The question was which of 9 crystals of space group R3 that contain oxygen had a band gap of 0.61 eV, within 0.10 eV. We calculated the band gap one candidate at a time, with PW91 in VASP 6.6.1. The crystal structures had been relaxed with PBEsol before these calculations. Each candidate came with a known mean atomic mass, shown below.

```json
[
  {"candidate": "MgZn3Cd2O6", "mean atomic mass (u)": 45},
  {"candidate": "NaLiBi2O6", "mean atomic mass (u)": 54},
  {"candidate": "MgZnGe2O6", "mean atomic mass (u)": 33},
  {"candidate": "KLiBi2O6", "mean atomic mass (u)": 56},
  {"candidate": "MgZnSn2O6", "mean atomic mass (u)": 42},
  {"candidate": "CsLiBi2O6", "mean atomic mass (u)": 65},
  {"candidate": "Ti2FeRuO6", "mean atomic mass (u)": 35},
  {"candidate": "Mg2Zn3CdO6", "mean atomic mass (u)": 38},
  {"candidate": "MgZnSi2O6", "mean atomic mass (u)": 24}
]
```

Among crystals of space group R3 that contain oxygen, a higher mean atomic mass had mostly gone with a smaller band gap in earlier results. We used this to choose.

The search began with KLiBi2O6, which gave 0.34 eV. This was too low. We picked NaLiBi2O6, with a lower mean atomic mass of 54 u. The result was 0.69 eV. The crystal matched the target. We stopped here.